# The density of SiSn7 (P3m1) as a function of biaxial strain in the (10-10) plane, and where it meets the target

To see at which biaxial strain in the (10-10) plane SiSn7 (P3m1) attains a density of 5.069 g/cm³, within 0.008 g/cm³, we run a sequence of calculations with PBE in the unnamed plane-wave code. We should keep in mind that runs can only be made at the following settings: -0.75, 0, +0.75 and +1.5 %.

At 0 %, the starting point, the result is 5.172 g/cm³. The value so far is too high. Since stretching a crystal usually lowers its density, the next setting should lie on the side this indicates, and so we take +0.75 %, which gives 5.120 g/cm³.

A straight line through the last two runs reaches the target at about +1.49 %. The nearest available setting is +1.5 %, and it gives 5.066 g/cm³. That lies within the tolerance of the target, so the search ends here.